Searching crystals of four elements for a chosen effective electron mass

Using r2SCAN+rVV10 in VASP, we calculate the effective electron mass of 11 crystals of four elements one at a time until one reaches 0.19 mₑ, within 0.02 mₑ. The crystal structures entering these calculations had been relaxed with r2SCAN+D3(BJ) in a prior step.

Earlier calculations provide the minimum direct gap for all of the candidates, summarised in the table that follows.

```
candidate           minimum direct gap (eV)
BiSbTe2Se (P2_1/m)                    0.342
GaB4As2N3 (Cm)                        1.753
InB4As2N3 (Cm)                        1.114
AuSbP2Se6 (C2)                        1.380
ZrHf3Se3S5 (Pm)                       1.113
Mo3TeSeS4 (Cm)                        1.503
Ga2In4TeSe5 (Cm)                      0.699
AgSbP2Se6 (C2)                        1.365
Ga6Te2Se3S (Cm)                       1.174
ScBiSb2Te6 (R3m)                      0.747
ZnCdSn2O4 (Imm2)                      1.119
```

Earlier results give a useful pointer here: among crystals of four elements, those with a larger minimum direct gap tend, in most cases, to have a larger effective electron mass as well.

1. Starting with BiSbTe2Se, we obtain an effective electron mass of 0.10 mₑ.
2. Being below the target, this result leads us to Ga2In4TeSe5, which has a larger minimum direct gap of 0.699 eV. The calculation returns 0.12 mₑ.
3. That falls short of the target, which points to a larger minimum direct gap. The next candidate is ScBiSb2Te6 (0.747 eV), and it yields 0.20 mₑ.

Since this result falls within the tolerance, this is the crystal that was sought, found after three runs.